The task is to find, among 13 sheets that contain bromine, one with a minimum direct gap of 3.662 eV within 0.100 eV. Candidates are calculated one by one with r2SCAN+D3(BJ) in VASP. The table gives the mean nearest-neighbour distance of the candidates, known from earlier calculations.

```
candidate                  form  mean nearest-neighbour distance (Å)
IrBr3                  2 layers                               2.4957
Cd3Br4Cl2              2 layers                               2.7104
InBr3                  3 layers                               2.6919
ZrPbBr6                3 layers                               2.6852
AuBr                   4 layers                               2.4774
Ag2IBr             single layer                               2.7774
MoTe4Br                2 layers                               2.7557
Bi2BrClO2              2 layers                               2.5841
CdBr2      parallel, Br over Cd                               2.7888
Mg4I5Br3           single layer                               2.7808
WAsBr              single layer                               2.5798
NbS2Br2            single layer                               2.3895
BiBrO              single layer                               2.6105
```

Among sheets that contain bromine, a larger mean nearest-neighbour distance has mostly gone with a larger minimum direct gap in earlier results, and the search uses this as a guide.

First comes WAsBr. Its minimum direct gap is 1.017 eV. Since the value lies below the target, CdBr2 is chosen next for its larger mean nearest-neighbour distance of 2.7888 Å. It yields 3.718 eV. Its result meets the target of 3.662 eV within the tolerance, and the search among the crystals ends.